**A crystal with the wanted formation energy, picked from crystals that contain hafnium**

Task: among 15 crystals that contain hafnium, find one with a formation energy of -2.644 eV/atom to within 0.100 eV/atom. Candidates are calculated one after another with PBEsol in VASP.

Earlier calculations give the mean nearest-neighbour distance for all candidates, collected in this table.

| candidate | structure | mean nearest-neighbour distance (Å) |
|---|---|---|
| HfMoN | Pmn2_1 | 2.124 |
| HfTiVN3 | P3m1 | 2.116 |
| HfV3CN3 | P4mm | 2.025 |
| Hf2CoNi3Si4 | P-4m2 | 2.360 |
| HfTiGe2O8 | C2/m | 1.926 |
| BaSrHfSnO6 | I-4 | 2.193 |
| HfSi2 | Cmcm | 2.554 |
| Zr2HfVO8 | C222 | 1.987 |
| HfTi4N5 | C2/m | 2.085 |
| HfTa2W2MoC6 | Pm | 2.166 |
| Hf2ZnCdO6 | R3 | 2.053 |
| MgHf2CdO6 | Pmn2_1 | 2.082 |
| ZrHfSi2S8 | P422 | 2.253 |
| Hf2Au | I4/mmm | 2.935 |
| Zr3Hf2O10 | R-3m | 2.178 |

For crystals that contain hafnium, past results show mean nearest-neighbour distance and formation energy mostly rising together: a larger mean nearest-neighbour distance, a higher formation energy. That steers the search.

We started with HfTi4N5. Its formation energy comes out at -1.946 eV/atom. The last result is above the target, so the search moves to a smaller mean nearest-neighbour distance. HfTiGe2O8, with 1.926 Å, gives -2.554 eV/atom. That settles it: this is the crystal we were looking for.